I searched 9 crystals that contain zirconium for a density of states near the Fermi level of 0.216 states/eV per atom, allowing 0.020 states/eV per atom. The calculations were made with LDA in GPAW 26.7.0, one candidate after another.

For each candidate, the volume per atom has been calculated previously and is given in the following table.

| candidate | volume per atom (Å³) |
|---|---|
| Zr2InAg (P4mm) | 20.1 |
| ZrVSiGe (Pmm2) | 15.6 |
| Zr3Ti3Hg2 (R32) | 18.4 |
| ZrCo2Si2 (I4/mmm) | 12.9 |
| ZrHf (WC type) | 21.3 |
| ZrNbB4 (P6/mmm) | 9.3 |
| ZrCdAg2 (Heusler) | 17.8 |
| ZrSi (Cmmm) | 17.1 |
| ZrTiMo2Si4 (Pmm2) | 15.1 |

Earlier results for crystals that contain zirconium show that those with a larger volume per atom mostly have a higher density of states near the Fermi level. I used this to guide the choice of candidates.

The first candidate was Zr3Ti3Hg2, for which the density of states near the Fermi level came out as 0.709 states/eV per atom. To bring the value down, the next crystal needed a smaller volume per atom. I took ZrNbB4, with 9.3 Å³, and the result was 0.224 states/eV per atom. The search can stop here, as this crystal matches the target value, 0.216 states/eV per atom.